The aim of this part of the work was to locate the thickness of a film with (100) faces for which the work function of LiZr (P4/nmm) equals 3.27 eV within a tolerance of 0.01 eV. The calculations were carried out with LDA in GPAW. The crystal structures used in these calculations had been relaxed beforehand with PBEsol. Since runs are possible only at 4.5, 6, 7.5 and 9 Å, the answer is restricted to these values.

We began at 7.5 Å, where the calculation yields 3.21 eV. Being too low, this result called for a second run to establish the direction of change. At 4.5 Å, we obtain 3.46 eV. The target therefore lies between the results at 4.5 Å and 7.5 Å, so the next calculation was made at 6 Å, between the two. It gives 3.27 eV. The result is thus within the tolerance, and the search concluded after three runs in total.